The aim of this experiment is to find the pressure at which CaGeH2O4 (I-42d) has a density of 3.922 g/cm³, with a tolerance of 0.010 g/cm³. The runs use r2SCAN in VASP 6.6.1. We can perform runs at 0, 3, 6 and 9 GPa, but at no other settings.

Starting at 6 GPa, the result is 3.830 g/cm³.
The value so far is too low. Since pressure raises the density, the next run moves to 9 GPa, which gives 3.917 g/cm³.
That is within the tolerance, and no further run is needed.